### Screening crystals that contain boron for a target maximum zone-centre phonon frequency without LO shift

r2SCAN+D3(BJ)-ATM calculations in the unnamed code, one candidate at a time, are used to find which of 9 crystals that contain boron reaches a maximum zone-centre phonon frequency without LO shift of 756.3 cm⁻¹ within 10.0 cm⁻¹. From earlier calculations, the candidates have the following mean nearest-neighbour distances:

| candidate | structure | mean nearest-neighbour distance (Å) |
|---|---|---|
| BN | zinc blende | 1.561 |
| InBPN | P3m1 | 1.816 |
| BN | wurtzite | 1.558 |
| Al4B4As3PN4 | P-6m2 | 1.844 |
| BSb | zinc blende | 2.265 |
| BAs | zinc blende | 2.065 |
| BP | zinc blende | 1.959 |
| B6Sb5P | P31m | 2.126 |
| ScBN2 | R-3m | 1.976 |

For crystals that contain boron, earlier results link a larger mean nearest-neighbour distance mostly to a lower maximum zone-centre phonon frequency without LO shift. This guides the selection.

First, BN (wurtzite) is calculated: 1148.1 cm⁻¹. This is too high, so a crystal with a larger mean nearest-neighbour distance follows: BAs (2.065 Å), giving 703.2 cm⁻¹. A straight line through the last two results puts the target at a mean nearest-neighbour distance of about 2.004 Å. Of the remaining candidates, ScBN2 (1.976 Å) comes nearest and gives 760.1 cm⁻¹. This is the crystal sought, found after three runs.